**Tuning the Fermi velocity of CuO (P4_2/mmc) through the strain along [001] under uniaxial stress**

The aim of this part of the work was to locate the strain along [001] under uniaxial stress for which the Fermi velocity of CuO (P4_2/mmc) equals 3.004 ×10⁵ m/s within a tolerance of 0.007 ×10⁵ m/s. The calculations were carried out with LAK in VASP. Since runs are possible only at -1.2, 0, +1.2 and +2.4 %, the answer is restricted to these values.

An initial calculation at 0 % yields 3.020 ×10⁵ m/s.

The value is above the target, but a single point cannot reveal which way to move, so a further calculation at +1.2 % was performed. It gives 2.985 ×10⁵ m/s. Between the neighbouring settings 0 % and +1.2 % the result passes the target of 3.004 ×10⁵ m/s, yet neither setting gives a value within the tolerance, so the search concluded without a match. The nearer result belongs to 0 % (3.020 ×10⁵ m/s), and interpolating linearly suggests the target would be met at about +0.5 %.